Pressure as a control of the density in ZnSiN2 (P3m1)

This section locates, by LDA calculations in CP2K, the pressure for which the density of ZnSiN2 (P3m1) equals 5.150 g/cm³ within 0.010 g/cm³. Calculations are available only at 0, 3, 6 and 9 GPa.

Starting at 0 GPa, we obtain 4.939 g/cm³. The value so far is too low. Since pressure raises the density, the next run used 3 GPa, which gave 5.013 g/cm³. A straight line through the last two runs reaches the target at about 8.6 GPa. The nearest available setting, 9 GPa, gives 5.152 g/cm³. This value falls within the tolerance, and no further runs are needed.